The aim is to find the biaxial strain in the (001) plane that gives Sc3InN4 (Pmm2) a minimum direct gap of 1.78 eV, to within 0.01 eV. We run calculations with r2SCAN in VASP 6.6.1 to find it. Only the following settings are possible for the runs: 0, +1, +2 and +3 %.

We begin with a run at 0 %. It gives 1.83 eV.

The search started at one end of the range, and the result was too high. That leaves only the settings on one side. I chose +1 % for the next run. The result was 1.81 eV.

The last step helped, but it was too small. The next run is at +2 %, further on. It gives 1.78 eV.

So the target of 1.78 eV is met within the tolerance. It took three runs.